The aim was to find the biaxial strain in its plane at which the mean nearest-neighbour distance of NbSeS (single layer) reached 2.5501 Å, within 0.0010 Å. This was determined by calculations with PBE in CP2K 2026.2. The calculations were restricted to 0, +1, +2 and +3 %, and no other settings were available.

A first calculation was carried out at 0 % and gave 2.5341 Å. The current value was too low, and because stretching a crystal usually moves its atoms apart, the search turned to the side this implied. At +1 % the result was 2.5422 Å. Drawing a straight line through the two most recent results gave an estimate of about +2.0 %. At +2 %, the nearest setting available, the value was 2.5505 Å. This met the target of 2.5501 Å within the tolerance, and no further runs were made.